## Locating the biaxial strain in the (0001) plane at which Sc3In2N5 (R-3m) attains a target strain normal to the plane

We determine the biaxial strain in the (0001) plane at which the strain normal to the plane of Sc3In2N5 (R-3m) reaches 0.4 % to within 0.1 %, using PBEsol calculations in VASP. The settings considered here are limited to -1.6, -0.8, +0.8 and +1.6 %.

An initial run at +1.6 % yields -0.8 %. The present value is too low. Because a crystal that is stretched in a plane usually gets thinner across it, the appropriate next setting is +0.8 %, and this yields -0.4 %. A linear estimate from the two latest runs gives approximately -0.80 %. Running at the nearest available setting, -0.8 %, yields 0.4 %. Agreement with 0.4 % is thus achieved within the tolerance, concluding the search after three runs.